Setting the pressure to match a wanted mean nearest-neighbour distance for Si6GeSn (P-42m)

Goal of this workflow: a mean nearest-neighbour distance of 2.4014 Å (within 0.0010 Å) for Si6GeSn (P-42m), reached by adjusting the pressure. Each run is a PBE calculation in VASP. You can choose from 0, 0.5, 1, 1.5 and 2 GPa. Other settings cannot be run.

Running at 1.5 GPa first, we obtain 2.4061 Å. We know that pressure usually brings the atoms closer together. With the current value too high, the workflow steps to 2 GPa and obtains 2.4013 Å. That is close enough to 2.4014 Å, and the search ends after two runs.